**Screening crystals that contain vanadium for a specified band gap**

Among 10 crystals that contain vanadium, one with a band gap of 4.8 eV, within 0.2 eV, was to be found. Candidates were calculated one at a time with HSE06 in VASP 6.6.1. The calculations were done on structures that had previously been relaxed with PBEsol. Known values of the mean atomic mass for all candidates are listed below.

| candidate | mean atomic mass (u) |
|---|---|
| V2AuSbO7 (C2) | 48.42 |
| NaLiV2O6 (C2/c) | 22.78 |
| VZn2AsO7 (C2/m) | 33.51 |
| NaVO3 (C2/c) | 24.39 |
| BiVO4 (I4_1/amd) | 53.99 |
| Zr2HfVN4 (Pmm2) | 58.49 |
| TaVO5 (Pmc2_1) | 44.56 |
| Sr2VInO6 (Fm-3m) | 43.70 |
| TaVSe2O2 (Cmmm) | 70.31 |
| BaVS3 (P6_3/mmc) | 56.89 |

For crystals that contain vanadium, a higher mean atomic mass has been found in earlier results to go mostly with a smaller band gap. The choice was guided by this. A value of 3.7 eV was obtained for BiVO4, the first candidate. Too low a result was obtained, and the next candidate, TaVO5, was picked for its lower mean atomic mass of 44.56 u. Its result is 3.0 eV. The result for TaVO5 moved away from the target, against the rule of thumb, so the mean atomic mass is not all that counts. The search was continued. To bring the result up, VZn2AsO7 was taken next, as its mean atomic mass of 33.51 u is lower. It gave 4.1 eV. By a linear estimate through the last two results, the target lies at a mean atomic mass of about 26.48 u. Among the remaining candidates, NaVO3 is closest, at 24.39 u, and gave 4.8 eV. This agrees with the target of 4.8 eV within the tolerance, and the search was concluded with this crystal. In total, four runs were made.